At which biaxial strain in the (0001) plane does the in-plane stress of Ga3InSb4 (P3m1) reach 2.270 GPa, within 0.300 GPa? This is answered with PET-OMat-S calculations in UPET. The available settings are limited to -3, -1.5, +1.5 and +3 %.

The search begins at -3 %, with a result of -3.001 GPa. Current result: too low. Because more stretching needs more tensile stress, the search moves to -1.5 %. Result: -1.436 GPa. The last two runs, joined by a straight line, put the target near +2.1 %. The run at +1.5 %, the closest setting available, gives 1.317 GPa. A straight line through the last two runs reaches the target at about +2.5 %. The nearest available setting, +3 %, gives 2.463 GPa. The target is 2.270 GPa, and this result is within tolerance. The search ends after four runs.